The in-plane stress of K2NiAs2 (Cmcm) is to be brought to -1.3 GPa, within 0.1 GPa, by adjusting the biaxial strain in the (100) plane. All runs use LDA in VASP. Only the settings -2.4, -1.2, +1.2 and +2.4 % are accessible to the calculations.

The first run, at -1.2 %, gives -0.6 GPa. At this stage the result is too high. It is known that more stretching needs more tensile stress. The search therefore moves to -2.4 %, where the value is -1.3 GPa. The target is thereby reached within the tolerance, which ends the search after a total of two runs.